The task is to find, among 14 crystals that contain gallium, a crystal whose maximum atomic spin moment is 3.618 μB to within 0.100 μB. Each candidate is calculated in turn with r2SCAN, using VASP.

The table below lists the mean nearest-neighbour distance of every candidate, taken from earlier calculations.

```
candidate                  mean nearest-neighbour distance (Å)
MnGa (P4/mmm)                                           2.6746
GaFe3 (Fm-3m)                                           2.5069
ZnGa2In2CuO8 (Pm)                                       1.9734
MnGaSe2I (P2/m)                                         2.6102
NdGaO3 (cubic perovskite)                               2.0799
TiGaO3 (R3c)                                            1.9463
GaFe3 (Cu3Au type)                                      2.5742
Mn2AlGaIn2 (P4mm)                                       2.6834
MnGaPt (half-Heusler)                                   2.5898
GaFeO3 (cubic perovskite)                               2.0130
AlGaFe2Co4 (P4/mmm)                                     2.4501
SmGa3Ag (I-4m2)                                         2.6891
MnGa4Ir3 (Im-3m)                                        2.6258
MnGaPt2 (Heusler)                                       2.6789
```

We can guide the search with a trend seen in earlier results for crystals that contain gallium: where the mean nearest-neighbour distance is larger, the maximum atomic spin moment is mostly larger as well.

As a first candidate we take MnGa4Ir3, which gives 3.350 μB.

Because the value is below the target, we look for a larger mean nearest-neighbour distance and take SmGa3Ag (2.6891 Å). Its result is 5.364 μB.

Because the value is above the target, we look for a smaller mean nearest-neighbour distance and take MnGa (2.6746 Å). Its result is 3.039 μB.

That falls short of the target, so we move to Mn2AlGaIn2, which has a larger mean nearest-neighbour distance of 2.6834 Å. The calculation gives 3.570 μB.

So Mn2AlGaIn2 is the crystal we were looking for, with a value of 3.570 μB, found after four runs.